To find which of 12 point defects in crystals that contain aluminium has a maximum gap near the Fermi level of 2.64 eV within 0.10 eV, I calculated the candidates one by one using VASP 6.6.1 at the PBEsol level. Earlier calculations provide the following values of the distance to the site's neighbours for the candidates.

```
candidate	crystal structure	defect	mean distance to neighbours (Å)
YAlO3	R32	Zr-doped, cell of 40 atoms	2.16
Al4GaSb5	Imm2	20% Te	2.73
Al2SbAs	P-4m2	Mg-doped, cell of 32 atoms	2.67
Al2B3P5	Cm	Si-doped, cell of 30 atoms	2.26
Al4Bi2O9	Pbam	F-doped, cell of 30 atoms	1.87
AlBO3	R-3c	Zn-doped, cell of 40 atoms	1.78
AlN	wurtzite	5.56% O	1.95
Al2InAs3	P3m1	Mg-doped, −1% biaxial strain in the (0001) plane, cell of 24 atoms	2.55
AlSb	wurtzite	Te-doped, −0.75% biaxial strain in the (0001) plane, cell of 36 atoms	2.73
Sc3Al2GaN6	Cm	16.7% O	2.01
AlGaIn3P5	Imm2	20% Se	2.65
LiAlO2	P4_12_12	25% Cd	2.34
```

In earlier results for point defects in crystals that contain aluminium, those with a larger distance to the site's neighbours mostly had a smaller maximum gap near the Fermi level. I relied on this when choosing the next candidate.

I began with Mg-doped Al2InAs3, which gave 0.81 eV. The value was too low. Zr-doped YAlO3 has a smaller distance to the site's neighbours (2.16 Å) and gave 3.61 eV. With the result too high, a larger distance to the site's neighbours was called for, and LiAlO2 with 25% Cd (2.34 Å) came next, giving 2.66 eV. That places the crystal within the tolerance, and the search among the candidates ended there.